For InAgAsCl (P3m1) we seek the biaxial strain in the (0001) plane that brings its maximum zone-centre phonon frequency without LO shift to 244.38 cm⁻¹, allowing a tolerance of 1.00 cm⁻¹. The calculations are run with r2SCAN in VASP 6.6.1. Runs are available at -2, -1, 0, +1 and +2 % only, so the answer must be sought among these settings.

A first calculation at 0 % yields 236.41 cm⁻¹.

This is too low, and a single run cannot tell us which way to go, so a second run is made at -2 %. It gives 244.94 cm⁻¹.

This is within the tolerance, so the search stops here.